A search of crystals of three elements for a given maximum zone-centre phonon frequency without LO shift

Which of 13 crystals of three elements has a maximum zone-centre phonon frequency without LO shift of 298.49 cm⁻¹, within 30.00 cm⁻¹? The maximum zone-centre phonon frequency without LO shift is calculated with PET-OMAD-S+D3(BJ) in UPET, one candidate at a time.

We start from earlier calculations of the mean nearest-neighbour distance. The table gives it for every candidate.

<table>
<tr><th>candidate</th><th>mean nearest-neighbour distance (Å)</th></tr>
<tr><td>ScGaAs2 (P3m1)</td><td>2.4821</td></tr>
<tr><td>Sb2Te2S (R3m)</td><td>2.8682</td></tr>
<tr><td>CdSiBi2 (I-42d)</td><td>2.7039</td></tr>
<tr><td>NaLi2As (Heusler)</td><td>2.6883</td></tr>
<tr><td>Sb2Te2Se (R-3m)</td><td>2.9554</td></tr>
<tr><td>Al5As2P3 (Imm2)</td><td>2.3637</td></tr>
<tr><td>Si5PbN8 (Pm)</td><td>1.7600</td></tr>
<tr><td>Mg2CdCl6 (C2/m)</td><td>2.4949</td></tr>
<tr><td>GaBN2 (P-4m2)</td><td>1.6944</td></tr>
<tr><td>SnBr2F2 (Cmmm)</td><td>2.2327</td></tr>
<tr><td>Cd2TeSe (R3m)</td><td>2.6486</td></tr>
<tr><td>TiSiC2 (P6_3mc)</td><td>1.9078</td></tr>
<tr><td>HfSi3C4 (R3m)</td><td>1.9086</td></tr>
</table>

Earlier work on crystals of three elements links mean nearest-neighbour distance to maximum zone-centre phonon frequency without LO shift. A larger mean nearest-neighbour distance mostly comes with a lower maximum zone-centre phonon frequency without LO shift. The choice of candidates follows this. The search begins with Si5PbN8. The result is 1004.42 cm⁻¹. Above target. We move to a larger mean nearest-neighbour distance and calculate CdSiBi2, at 2.7039 Å. This gives 300.61 cm⁻¹. This is within the tolerance. The search is complete.